### How to find the biaxial strain in the (001) plane that gives KNbO3 (cubic perovskite) a wanted mean nearest-neighbour distance

Here we search for the biaxial strain in the (001) plane that gives KNbO3 (cubic perovskite) a mean nearest-neighbour distance of 2.2105 Å, with a tolerance of 0.0007 Å, by running CHGNet 0.3.0 calculations in the chgnet package. Runs are available at 0, +0.75, +1.5 and +2.25 % and at no other settings.

Starting at 0 %, the calculation returns 2.1968 Å.

It helps to recall that stretching a crystal usually moves its atoms apart. With the value too low, this points us toward +1.5 %, which gives 2.2060 Å.

From a linear estimate through the last two runs we get about +2.23 %, so we run at the nearest available setting, +2.25 %. It gives 2.2105 Å.

That result is close enough to 2.2105 Å, and we can stop.